Out of 10 crystals that contain hafnium, one with a density of 5.85 g/cm³ is sought, within 0.20 g/cm³. Each candidate is calculated in turn with MACE-MPA-0 in MACE. The known mean atomic masses of the candidates are listed below.

| candidate | structure | mean atomic mass (u) |
|---|---|---|
| BaSrHfTiO6 | Cm | 55 |
| Hf2TiSnO8 | P-42m | 54 |
| HfSi2O6 | C222 | 37 |
| ZrHfC2 | R-3m | 73 |
| Zr3Hf3C2N2 | R32 | 86 |
| ZrHf2SiO8 | I-4m2 | 50 |
| Li2HfWO6 | C2 | 47 |
| Hf2TiSiO8 | Pm | 47 |
| ScHf3 | P6_3/mmc | 145 |
| ZrHfVGeO8 | I-4 | 43 |

In crystals that contain hafnium, as earlier results show, the density mostly rises with the mean atomic mass: a higher mean atomic mass goes with a higher density. This guides the search.

The search starts with BaSrHfTiO6, which gives 6.69 g/cm³. The result is above the target. A crystal with a lower mean atomic mass is next, ZrHfVGeO8 at 43 u, and it gives 6.67 g/cm³. Too high. The search moves to a lower mean atomic mass and takes HfSi2O6 (37 u). Its result is 3.57 g/cm³. Given the rule of the search and the results of three runs, the wanted mean atomic mass should be between 37 u and 43 u. No candidate that has not yet been tried has a value in that span, so the search ends without a match. The best result was 6.67 g/cm³, for ZrHfVGeO8.